# Finding the pressure that gives LiInCuS3 (Imm2) the lattice parameter a we want

We want the pressure at which the lattice parameter a of LiInCuS3 (Imm2) reaches 3.4101 Å, within 0.0090 Å, and we find it with PET-OMAD-S calculations in UPET 0.3.1. The runs are limited to 0, 1.5, 3, 4.5 and 6 GPa, and nothing in between.

We start at 0 GPa and get 3.5557 Å. Right now we are too high. Here the physics helps: pressure usually shortens the lattice parameters. That points us to 3 GPa, which gives 3.4588 Å. A straight line through the last two runs hits the target at about 4.5 GPa. The nearest setting we can use is 4.5 GPa, and it gives 3.4162 Å. Close enough: the result sits within the tolerance, so the search ends here.